**Determination of the biaxial strain in the (0001) plane at which W2Te2SeS (P3m1) attains a specified mean nearest-neighbour distance**

At which biaxial strain in the (0001) plane does the mean nearest-neighbour distance of W2Te2SeS (P3m1) come to 2.5803 Å, to within 0.0020 Å? This is answered here by rev-vdW-DF2 calculations using VASP 6.6.1. Runs are limited to the following settings: -3, -1.5, 0, +1.5 and +3 %.

A first calculation is made at 0 %, with the result 2.5756 Å.

So far the value is too low. It is known that stretching a crystal usually moves its atoms apart, and the search is therefore moved to +1.5 %, where 2.5855 Å results. Although the target of 2.5803 Å lies between the results for the adjacent settings 0 % and +1.5 %, both results are outside the tolerance, and the search is closed without a match. The closest value, 2.5756 Å, is obtained at 0 %. Interpolating linearly between the two results gives about +0.7 % for the target.